The task: find, among 8 crystals that contain zinc, a crystal whose band gap is 2.6 eV within 0.1 eV. We run LDA in GPAW, one candidate at a time. The crystal structures were relaxed beforehand with PBEsol, a different method from the one used here. Here is the mean atomic mass of every candidate, which we know beforehand.

| candidate | mean atomic mass (u) |
|---|---|
| Sr2ZnWO6 (P2_1/c) | 52.05 |
| CaZn2AsP (P2/m) | 55.35 |
| Zr2Zn (I4/mmm) | 82.61 |
| ScVZn2 (P4/mmm) | 56.66 |
| Mg3ZnSe2S2 (P3m1) | 45.04 |
| ZnAl2Se4 (I-4) | 62.18 |
| MgZn2CdO4 (Pm) | 41.43 |
| Sc4ZnPb (P-6m2) | 75.40 |

Earlier results for crystals that contain zinc show that those with a higher mean atomic mass mostly have a smaller band gap. We use this to choose the next candidate.

For Zr2Zn, the first candidate, the band gap is 0.0 eV. Below the target, so a lower mean atomic mass is next: Sr2ZnWO6 with 52.05 u. Result: 3.0 eV. Fit a straight line to the last two results and the target falls at a mean atomic mass of roughly 56.12 u. We take ScVZn2, with 56.66 u, and get 0.0 eV. A linear estimate through the last two points suggests a mean atomic mass near 52.66 u. CaZn2AsP, with 55.35 u, is the nearest candidate left, and it gives 0.0 eV. After four runs, the picture is this: the rule points to a mean atomic mass somewhere from 52.05 u to 55.35 u, and we have no untried candidate inside that range. The nearest result came from Sr2ZnWO6, with 3.0 eV.